# Choosing among crystals of space group F222 by volume per atom

We have 8 crystals of space group F222. We look for one with a volume per atom of 14.49 Å³, within 0.10 Å³. Each candidate is calculated separately with LDA, using CP2K.

The table lists the known mean atomic mass of each candidate.

```
candidate,mean atomic mass (u)
Na4SeSO8,23.6
ZrSiGe,64.0
TiVGe4,64.9
Al3Cd5,80.4
TiVSi4,35.2
Zn5Al3,51.0
TiMoSi4,42.7
ZrTiSi2Ge2,56.8
```

To choose, we look at earlier results for crystals of space group F222. There, a larger volume per atom mostly goes with a higher mean atomic mass.

1. The search begins with TiMoSi4, which gives 13.27 Å³.
2. The result lies below the target. So we turn to ZrTiSi2Ge2, which has a higher mean atomic mass of 56.8 u. Its value is 15.54 Å³.
3. A straight line through the last two results puts the target at a mean atomic mass of about 50.3 u. Of the crystals left, Zn5Al3 comes nearest, with 51.0 u. It gives 14.52 Å³.

This crystal is the one we were looking for.